# Finding the biaxial strain in the (0001) plane that gives HfSnO4 (P-3m1) a set band gap

GPAW 26.7.0 calculations with PBE+D3(BJ) guide the search. The target is a band gap of 2.426 eV for HfSnO4 (P-3m1), within 0.040 eV. We vary the biaxial strain in the (0001) plane. Only a fixed set of settings is available: -2, -1, 0, +1 and +2 %.

We start at 0 %. The result is 2.256 eV.
We fall short of the target. A second run at +2 % shows the direction. It gives 1.900 eV.
The linear estimate from the last two runs is about −1.0 %. The nearest setting we can use is −1 %. The result is 2.431 eV.
This is close enough. We end the search here.